# OsSbS (P2_1/c): adjusting strain along [100] under uniaxial stress to reach a chosen minimum direct gap

Goal: find the strain along [100] under uniaxial stress at which the minimum direct gap of OsSbS (P2_1/c) reaches 1.316 eV, within 0.010 eV. We run revTPSS calculations in VASP 6.6.1. We take structures that were relaxed beforehand with PBEsol, not with the method of these calculations. The setup allows runs at 0, +1.5, +3 and +4.5 % and at no other settings.

We start at 0 % and get 1.369 eV. Since the first run already uses an extreme setting and its value is too high, the search can only move one way. +1.5 % is next and gives 1.316 eV. This meets the target of 1.316 eV, so no further runs are needed.